Calculations with AM05 in VASP 6.6.1 are used to find the strain along [001] under uniaxial stress at which MgO2 (Pa-3) has a volume per atom of 9.565 Å³, within 0.020 Å³. Calculations can be carried out at -3, -1.5, 0, +1.5 and +3 % and at no other settings.

A value of 9.498 Å³ results from the initial run at 0 %. Because stretching a crystal usually gives it more volume, and the value so far is too low, the search was moved to +3 %. A value of 9.655 Å³ was found. From a straight line through the two most recent results, the target is expected near +1.3 %. At +1.5 %, the closest available setting, 9.575 Å³ is obtained. This lies within the tolerance of the target, and the search is stopped here.

A complete list of the runs, in the order in which they were carried out, is given below.

| strain (%) | volume per atom (Å³) |
|---|---|
| 0 | 9.498 |
| 3 | 9.655 |
| 1.5 | 9.575 |